Which of 11 crystals of space group Pmn2_1 that contain fluorine has a band gap of 1.106 eV, within 0.100 eV? To answer this, the band gap of one candidate after another is calculated with rev-vdW-DF2 in VASP.

Previous calculations supply the formation energy of all candidates, as shown in the table below.

| candidate | formation energy (eV/atom) |
|---|---|
| SiPbS2F2 | -1.504 |
| MgSnF4 | -2.890 |
| SiSnSe2F2 | -1.316 |
| MgPbF4 | -2.947 |
| Sn2PF | -0.842 |
| Ge2NF | -0.708 |
| SiSnTe2F2 | -1.217 |
| SiSnS2F2 | -1.468 |
| Ge2AsF | -0.656 |
| MgGeF4 | -2.790 |
| SrSiS2F2 | -2.074 |

Earlier results for crystals of space group Pmn2_1 that contain fluorine show that those with a higher formation energy mostly have a smaller band gap. This trend guides the choice of the next candidate.

1. The search starts with MgPbF4. Its calculated band gap is 4.519 eV.
2. The value is above the target. The next candidate therefore has a higher formation energy: SiSnTe2F2, at -1.217 eV/atom, gives 0.489 eV.
3. Joining the last two results with a straight line points to a formation energy of about -1.482 eV/atom. Among those still untried, SiSnS2F2 (-1.468 eV/atom) is nearest, and its result is 1.149 eV.

The result falls within the tolerance, so this crystal is the one sought, found after three runs.